To find the pressure for which the density of RuO4 (C2/c) equals 4.32 g/cm³ within 0.05 g/cm³, we run a series of r2SCAN+D3(BJ) calculations in VASP. We can run calculations at 0, 2, 4, 6 and 8 GPa, and at no other settings.

Our first run is at 8 GPa and gives 4.70 g/cm³.

It is well established that pressure raises the density. With the current value too high, the sensible next choice is 6 GPa, and it yields 4.54 g/cm³.

A straight line through the last two runs reaches the target at about 3.3 GPa. The nearest available setting is 4 GPa, which gives 4.35 g/cm³.

With the result inside the tolerance around the target of 4.32 g/cm³, the search is complete.